We searched 10 crystals of the Cu3Au type that contain copper for a longitudinal speed of sound of 5.1 km/s within 0.1 km/s, calculating one candidate at a time with PET-OMAD-S in UPET.

The table lists the volume per atom of each candidate, taken from earlier calculations.

| candidate | volume per atom (Å³) |
|---|---|
| Cu3Rh | 12.0 |
| InCu3 | 13.6 |
| Cu3Sn | 13.8 |
| CuRh3 | 13.1 |
| CuAu3 | 15.6 |
| Cu3Ir | 12.1 |
| LiCu3 | 11.4 |
| NiCu3 | 11.0 |
| CuPt3 | 14.2 |
| CuIr3 | 13.6 |

The choice is guided by earlier results for crystals of the Cu3Au type that contain copper: where the volume per atom is larger, the longitudinal speed of sound is mostly lower. We start with CuPt3, which gives 4.2 km/s. Too low. Next is Cu3Ir, with the smaller volume per atom of 12.1 Å³, giving 4.6 km/s. Below the target, hence NiCu3 next, whose volume per atom of 11.0 Å³ is smaller. Result: 5.1 km/s. The target, 5.1 km/s, is met within tolerance, so the search ends with this crystal after three runs.